The task is to find the strain along [100] under uniaxial stress that gives ZrTi2NbSi8 (Pm) a volume per atom of 14.743 Å³. The result may differ from the target by 0.010 Å³. Each run uses PET-OMAD-S in UPET. We can run calculations at the following settings only: -2, -1, 0, +1 and +2 %.

A first calculation at 0 % yields 14.688 Å³.
At this point the value is too low. The relevant fact is that stretching a crystal usually gives it more volume. This points to +2 % as the next setting. The run gives 14.802 Å³.
A straight line through the last two runs reaches the target at about +1.0 %. The nearest available setting is +1 %. It gives 14.745 Å³.
The result lies within the tolerance. The search took three runs in total.